## Setting the density of RuO2 (rutile) by varying the biaxial strain in the (110) plane

We search for the biaxial strain in the (110) plane that sets the density of RuO2 (rutile) to 7.21 g/cm³ within 0.01 g/cm³. Each run uses PET-OMAD-S in UPET. Calculations are available only at -0.5, 0, +0.5 and +1 %.

The first run, at 0 %, gives 7.16 g/cm³.

The result to date is too low. The next step follows from the fact that stretching a crystal usually lowers its density. Setting -0.5 % gives 7.21 g/cm³.

At -0.5 %, we obtain 7.21 g/cm³. This satisfies the target of 7.21 g/cm³.